We look for the pressure that brings the mean nearest-neighbour distance of NbBi2O6 (Pbca) to 2.057 Å, within 0.002 Å, using PBEsol calculations in the unnamed plane-wave code. Runs are possible only at the following settings: 0, 5, 10 and 20 GPa.

A first run at 0 GPa yields 2.088 Å. 10 GPa is chosen next, because the value is too high and pressure usually brings the atoms closer together. It gives 2.080 Å. Not far enough yet. At 20 GPa, further in the same direction, the result is 2.056 Å. This matches the target of 2.057 Å within the tolerance, so the search ends after three runs. Interpolation between the runs puts exactly 2.057 Å at about 19.58 GPa.